Here the electron affinity of SiGe2Sn (P6_3mc) should come out at 3.802 eV, within 0.020 eV. The unknown is the thickness of a hydrogen-capped film with (10-10) faces. We search for it with PBEsol runs in VASP 6.6.1. Only a fixed set of settings is allowed: 3.6, 7.1, 10.7 and 14.3 Å.

A first calculation at 14.3 Å gives 4.009 eV. The first setting was the outermost one available. Its value was too high. So the remaining choices all lie on one side. We try 7.1 Å next and obtain 3.811 eV. The result of 3.811 eV at 7.1 Å is within tolerance. That took two runs in all.